Using PBEsol in VASP, we look for the strain along [010] under uniaxial stress that gives CdHgPBr (Pmm2) a volume per atom of 29.25 Å³, within 0.01 Å³. Only a discrete set of settings can be examined here, namely 0, +0.5, +1 and +1.5 %.

The first run, at 0 %, gives 29.17 Å³. The value so far is too low. Since stretching a crystal usually gives it more volume, the next setting lies on the side that corrects this, and it is +1 %. It gives 29.25 Å³. The result meets the target of 29.25 Å³ within the tolerance, which ends the search after two runs.